For WMoO6 (P4mm), I searched for the pressure that gives a mean nearest-neighbour distance of 1.8020 Å within 0.0005 Å, using calculations with PBE in GPAW. Runs were possible only at 0, 3, 6 and 9 GPa, so I had to choose from these values.

The first calculation was at 0 GPa, and the result was 1.8116 Å. Because pressure usually brings the atoms closer together, and my value was too high, I tried 3 GPa next and obtained 1.8097 Å. Since the change was in the right direction but too small, I continued to 6 GPa and got 1.8063 Å. A linear estimate from the last two runs put the target at about 9.8 GPa. I could not use that value exactly, so I ran 9 GPa instead and obtained 1.8022 Å. Because this result is within the tolerance of the target, I did not need any further runs.